The question for InAlN2 (I-42d) is this: at which thickness of a film with (110) faces does its ionisation energy come to 5.90 eV, within 0.01 eV? Calculations with HSE06@PBE in GPAW will tell us. Before these calculations were made, the crystal structures had been relaxed with a different method, PBEsol. In answering this, we are restricted to the settings at which a run can be made, namely 5, 6.6, 8.3 and 10 Å.

The search opens with a run at 10 Å, which gives 6.15 eV. A value that is too high at an end of the range tells us which way to go, since settings exist on one side only. The next step is 6.6 Å, and this run gives 6.07 eV. We are moving in the right direction but have not gone far enough. Continuing to 5 Å, we obtain 5.90 eV. The result therefore lies close enough to the target of 5.90 eV, and we stop after three runs.